### Identifying a crystal with a specified electronic permittivity among crystals of two elements

The aim was to find which of 14 crystals of two elements has an electronic permittivity of 2.44, within 0.40. Candidates were calculated one after another using PBE+D3(BJ) in VASP.

The table below lists the band gap of each candidate, taken from earlier calculations.

| candidate | band gap (eV) |
|---|---|
| MoSe2 (P6_3/mmc) | 0.730 |
| WSe2 (R3m) | 0.896 |
| MgSe (zinc blende) | 2.718 |
| NaI (rock salt) | 3.801 |
| GeF4 (I4/mmm) | 3.696 |
| GaS (P-6m2) | 1.538 |
| BiBr3 (C2/m) | 2.688 |
| HfSe2 (CdI2 type) | 0.267 |
| AuCl (P4_2/ncm) | 1.858 |
| CsCl (CsCl type) | 5.225 |
| NaH (rock salt) | 3.883 |
| MgCl2 (Pmma) | 4.362 |
| YI3 (P-31m) | 2.584 |
| LiBr (rock salt) | 5.238 |

The search is guided by a trend seen in earlier results for crystals of two elements. In these, a larger band gap is mostly accompanied by a lower electronic permittivity. The first calculation, for HfSe2, gave 12.67. The last result exceeded the target. We therefore moved to a larger band gap and calculated MgCl2 (4.362 eV), obtaining 2.90. With the result above the target, we turned to CsCl, whose band gap of 5.225 eV is larger. It yielded 2.83. It is therefore the crystal that was looked for. The search required three runs.